This section reports on a search for the biaxial strain in the (001) plane at which K2PtCl6 (Fm-3m) attains a band gap of 3.10 eV, with a tolerance of 0.01 eV. All runs use HSE06 in VASP. Prior to these calculations, the crystal structures had been relaxed with r2SCAN. Only the settings -2.25, -1.5, -0.75 and 0 % are open to calculation in the present work.

The initial run was made at 0 % and produced 3.16 eV. The first run used the setting at one end of the range, and its value came out too high. That leaves only the settings on one side, so -0.75 % is tried next. It gives 3.10 eV. This lies within the tolerance of the target, and the search is concluded after two runs.